### Searching crystals that contain tantalum for a chosen formation energy

Here the task was to find, among 11 crystals that contain tantalum, a crystal with a formation energy of -0.279 eV/atom (tolerance 0.030 eV/atom). We worked through them one by one with r2SCAN+D3(BJ) calculations in VASP.

Here is the mean nearest-neighbour distance for each candidate, as known from earlier calculations.

| candidate | mean nearest-neighbour distance (Å) |
|---|---|
| TaNb3TeS7 (Cm) | 2.4834 |
| HfTaSe4 (P-3m1) | 2.6265 |
| ZrTaW2S8 (Pmm2) | 2.4326 |
| TaW3S8 (Pmm2) | 2.4129 |
| TaTlSe4 (P-6m2) | 2.7062 |
| TaMoS4 (P-3m1) | 2.4336 |
| TaMoTe2Se2 (P3m1) | 2.6290 |
| TaIrTe4 (Pmn2_1) | 2.6917 |
| TaNbW2Se3S5 (Pm) | 2.4598 |
| TaWSe2S2 (P-6m2) | 2.4979 |
| YTaSe5S (Pm) | 2.4950 |

Earlier work on crystals that contain tantalum had shown that a larger mean nearest-neighbour distance mostly meant a higher formation energy, so we chose accordingly.

Our first calculation was for ZrTaW2S8 and gave a formation energy of -1.142 eV/atom. Since the result was below the target, we moved to a larger mean nearest-neighbour distance and took TaTlSe4 (2.7062 Å), which gave -0.285 eV/atom. So this was the crystal we had been looking for.